**Target formation energy in crystals that contain indium**

Which of 9 crystals that contain indium has a formation energy of -2.325 eV/atom, within 0.080 eV/atom? The formation energy is calculated with RPA@r2SCAN in VASP, one candidate at a time. All structures come from an earlier relaxation with HSE06. For guidance, here is the known mean atomic mass of each candidate:

| candidate | mean atomic mass (u) |
|---|---|
| InAsF6 (R-3) | 38 |
| InAgSeS (R3m) | 83 |
| InPF6 (R-3) | 32 |
| Al2GaInCu4O8 (C2/m) | 39 |
| GaInAsP (Pmm2) | 73 |
| InAgO2 (R-3m) | 64 |
| InBN2 (R3m) | 38 |
| InSbF6 (R-3) | 44 |
| InCdPS (R3m) | 73 |

We rely on a trend seen in crystals that contain indium. There, the formation energy is mostly higher when the mean atomic mass is higher. The trend applies only to crystals that contain indium.

The first candidate is InAgSeS. Its formation energy comes out at -0.508 eV/atom. Since the result is too high, the next choice is InSbF6, with a lower mean atomic mass of 44 u. The calculation gives -2.290 eV/atom. Its result lies within the tolerance of the target value, -2.325 eV/atom. This crystal is the one sought.